Among 9 point defects in crystals that contain fluorine, which one reaches a maximum gap near the Fermi level of 4.370 eV, within 0.100 eV? We calculate the maximum gap near the Fermi level with PBE in GPAW, candidate by candidate.

For each candidate, earlier calculations provide the change in volume per atom. These values are collected below.

| candidate | crystal structure | defect | change in volume (%) |
|---|---|---|---|
| BaGeF6 | R-3m | B-doped, +1.6% biaxial strain in the (0001) plane, cell of 32 atoms | 0.3 |
| CsHF2 | I4/mcm | Rb-doped, cell of 32 atoms | -1.9 |
| RbF | rock salt | K-doped, cell of 32 atoms | -0.9 |
| CaMgF4 | P4/mmm | Na-doped, cell of 24 atoms | -0.5 |
| PbF2 | fluorite | Na-doped, cell of 24 atoms | -3.4 |
| CdF2 | fluorite | Bi-doped, cell of 24 atoms | 4.6 |
| BaCdSbF | P4/nmm | 12.5% Te | 0.6 |
| YAgF4 | R-3m | Pb-doped, cell of 24 atoms | -0.3 |
| CsKF2 | P4/mmm | Tl-doped, cell of 32 atoms | -1.8 |

For point defects in crystals that contain fluorine, change in volume per atom and maximum gap near the Fermi level tend to move in opposite directions. A larger change in volume per atom mostly means a smaller maximum gap near the Fermi level. This trend steers the search. Starting with Bi-doped CdF2, we obtain 3.071 eV. We are below the target. We pick a crystal with a smaller change in volume per atom. That is BaCdSbF with 12.5% Te, with 0.6 %, and it gives 0.271 eV. The result for BaCdSbF with 12.5% Te moved away from the target, against the rule of thumb. So the change in volume per atom is not all that counts. The search continues. We are below the target. We pick a crystal with a smaller change in volume per atom. That is Na-doped PbF2, with -3.4 %, and it gives 4.408 eV. That crystal meets the target of 4.370 eV. The search ends after three runs.